## Searching crystals of space group Amm2 for a chosen band gap

The question is which of 10 crystals of space group Amm2 reaches a band gap of 3.30 eV, to within 0.20 eV. Each candidate is calculated separately with HSEsol, using the unnamed plane-wave code. All structures had first been relaxed with r2SCAN. The properties were then calculated with another method. Below, the candidates are listed together with their mean atomic mass, which is known beforehand.

| candidate | mean atomic mass (u) |
|---|---|
| TaWSi2Ge2 | 94.37 |
| VWSi2Ge2 | 72.70 |
| Al2In2As3P | 67.42 |
| WMoSi2Ge2 | 80.20 |
| Ga3InAsP3 | 61.48 |
| Sr2HfTiO6 | 49.76 |
| Zr2HfTiO8 | 44.73 |
| Ta3VO10 | 53.84 |
| Ba2TiPbO6 | 62.57 |
| Zr2HfGeO8 | 46.80 |

Among crystals of space group Amm2, a higher mean atomic mass mostly goes with a smaller band gap, as earlier results show. We use this to choose among the candidates.

Candidate 1 is Al2In2As3P, with a calculated band gap of 1.58 eV. The result is below the target. The next choice is a crystal with a lower mean atomic mass: Ta3VO10, at 53.84 u. It gives 3.36 eV. No further crystals need to be checked, because this result is within the tolerance. This crystal is the one that was looked for.